# Which pressure puts the band gap of Si3Ge3N8 (P-6) where I want it

Goal: a band gap of 5.318 eV for Si3Ge3N8 (P-6), within 0.040 eV, by tuning the pressure. Calculations: HSE06@PBE in GPAW 26.7.0. Geometries: relaxed earlier with PBE, then kept fixed for these calculations. Runs are possible at 0, 5, 10, 15 and 20 GPa and at no other setting.

I started at 0 GPa and got 4.504 eV. My starting point was already at the end of the range, and the result there was too low. That leaves only one direction to go, so the next run was 5 GPa, which gave 4.770 eV. By a straight line through the last two results, the target lies at about 15.3 GPa. I ran the nearest setting, 15 GPa, and got 5.189 eV. A straight line through the last two runs reaches the target at about 18.1 GPa. The nearest setting available is 20 GPa, which gives 5.336 eV. Good enough: the result is within tolerance, and I made four runs in total.

The table below collects the runs from this entry in the order I ran them.

```
pressure (GPa)  band gap (eV)
0                       4.504
5                       4.770
15                      5.189
20                      5.336
```